At which biaxial strain in the (0001) plane does Al5B2As5P2 (R3m) attain a volume per atom of 20.19 Å³ within 0.04 Å³? I address this question with MACE-MPA-0 in MACE. Only the settings 0, +1, +2 and +3 % could be computed, so the answer has to be chosen from among them.

The initial run at 0 % gives a value of 19.93 Å³. At this point my result was too low. It is known that stretching a crystal usually gives it more volume, so the next setting I chose was +1 %, and it yielded 20.21 Å³. This is close enough to 20.19 Å³ to meet the tolerance, and I stopped there. I estimate by interpolation between the runs that 20.19 Å³ exactly is reached at about +0.93 %.